## Target formation energy in crystals that contain indium

The aim is to find which of 10 crystals that contain indium has a formation energy of −2.5438 eV/atom, within 0.0700 eV/atom. The formation energy is calculated for one candidate at a time with PBEsol in ABINIT.

The following values of the volume per atom come from earlier calculations on the candidates.

```
candidate   structure  volume per atom (Å³)
GaInO3            R3c                  11.0
AlIn2Sb2P       I-4m2                  29.5
La3InO          Pm-3m                  25.1
In4SbAsP2        Pmm2                  28.3
SrIn2        P6_3/mmc                  28.7
Al2InSbN2       I-4m2                  16.9
Sc2GaInSe6      P-6m2                  25.2
GaInP2            R3m                  22.7
ScAlGaInO6         R3                  10.5
GaIn2Sb2N        P3m1                  25.7
```

The choice is guided by earlier results for crystals that contain indium: a higher formation energy is mostly found where the volume per atom is larger.

The search starts with Al2InSbN2, which gives −0.2251 eV/atom. The value exceeds the target, so the search moves to a smaller volume per atom. ScAlGaInO6, at 10.5 Å³, gives −2.5325 eV/atom. This is within the tolerance. The search ends after two runs with this crystal.